Which pressure gives La4NiPdO8 (C2/m) the required mean nearest-neighbour distance

The task is to find the pressure at which the mean nearest-neighbour distance of La4NiPdO8 (C2/m) reaches 2.1400 Å, within 0.0020 Å. PBE calculations in the unnamed code provide the answer. The setup permits calculations at 0, 1.5, 3 and 4.5 GPa and at no other settings.

Starting at 0 GPa, the result is 2.1454 Å. The current result is too high, and pressure usually brings the atoms closer together. The search therefore tries 3 GPa next and obtains 2.1259 Å.

The straight line through the two latest runs hits the target at about 0.8 GPa. We take 1.5 GPa, the nearest setting, and obtain 2.1359 Å. This search ends without a qualifying setting. The neighbouring settings 0 GPa and 1.5 GPa bracket the target of 2.1400 Å, and neither falls within the tolerance. The closest result belongs to 1.5 GPa, at 2.1359 Å. Linear interpolation between the two results gives about 0.9 GPa for the target.

For reference, the table lists each run described above in order of execution.

| pressure (GPa) | mean nearest-neighbour distance (Å) |
|---|---|
| 0 | 2.1454 |
| 3 | 2.1259 |
| 1.5 | 2.1359 |